Candidates are taken from 13 crystals with the rock-salt structure and calculated one by one with VASP at the HSE06 level, until one has a band gap within 0.2 eV of 1.8 eV. Mean atomic mass of the candidates, known in advance:

| candidate | mean atomic mass (u) |
|---|---|
| CsBr | 106.4 |
| AlN | 20.5 |
| PbSe | 143.1 |
| NaI | 74.9 |
| PbS | 119.6 |
| PtSe | 137.0 |
| BaS | 84.7 |
| NaF | 21.0 |
| GaAs | 72.3 |
| AgI | 117.4 |
| LiBr | 43.4 |
| SrTe | 107.6 |
| BaO | 76.7 |

Trend used for selection, valid for crystals with the rock-salt structure: a higher mean atomic mass usually goes with a smaller band gap, according to earlier results.

For NaF, the first candidate, the calculation gives 8.4 eV. The result exceeds the target. The next choice, PbS, has a higher mean atomic mass of 119.6 u and gives 0.9 eV. Linear estimate from the last two results: mean atomic mass ≈ 107.8 u. Nearest remaining candidate: SrTe (107.6 u), result 2.5 eV. A straight line through the last two results puts the target at a mean atomic mass of about 112.8 u. Of the candidates left, AgI comes nearest, at 117.4 u, and it gives 1.9 eV. The result matches 1.8 eV, so this crystal is the one sought. The search ends after four runs.